Out of 13 crystals of space group Pmm2, one is sought whose effective electron mass equals 0.669 mₑ within 0.040 mₑ. The effective electron mass is computed candidate by candidate with r2SCAN in GPAW 26.7.0. Previous calculations have determined the minimum direct gap of all candidates. The table gives these results.

```
candidate   minimum direct gap (eV)
Be3HgSe2S2                      1.9
BaCaHf2O6                       4.5
MgHgTeSe                        0.9
MgCdTeSe                        1.7
YAlIn2N4                        0.8
MgZnTeSe                        1.8
KScHf2O6                        4.4
Zr3HfO8                         4.8
BaSrTi2O6                       2.5
NbPb2BiO6                       2.0
BaPbPBr                         1.2
Sr2ZrTiO6                       3.3
Cd4TeSe2S                       0.8
```

The choice among candidates rests on a trend seen earlier for crystals of space group Pmm2. There, a larger effective electron mass mostly accompanies a larger minimum direct gap.

The first candidate is NbPb2BiO6. Its effective electron mass comes out as 0.581 mₑ. This result is too low. A crystal with a larger minimum direct gap is taken next. This is BaSrTi2O6, with a minimum direct gap of 2.5 eV, and it gives 0.694 mₑ. The target is met by BaSrTi2O6, with 0.694 mₑ. Altogether two runs were needed.